## Choice of biaxial strain in the (001) plane to reach a specified volume per atom for CaCO3 (Ama2)

For CaCO3 (Ama2), the biaxial strain in the (001) plane is sought at which the volume per atom equals 12.722 Å³ within 0.020 Å³. The search uses PET-OMat-S as implemented in UPET. It should be borne in mind that the workflow permits runs at -1, 0, +1 and +2 % alone.

Run one is made at +1 % and gives 12.950 Å³. The value so far is too high. Since stretching a crystal usually gives it more volume, the next setting lies on the side this indicates, and -1 % gives 12.723 Å³. The target is reached to within tolerance, and the search ends.